At which strain along [001] under uniaxial stress does AlInAsP (Pmm2) have a mean nearest-neighbour distance of 2.4547 Å? A deviation of up to 0.0006 Å is accepted. The search uses PBEsol calculations run in VASP. Runs are possible only at the following settings: -1.5, 0, +1.5 and +3 %.

At 0 %, the first run gives 2.4512 Å. Status: the value is too low. Known relation: stretching a crystal usually moves its atoms apart. Next setting: +3 %. Result: 2.4590 Å. Drawing a straight line through the last two runs puts the target at about +1.3 %. The run is made at +1.5 %, as close as possible. It gives 2.4549 Å. This lies within the tolerance. The search ends after three runs.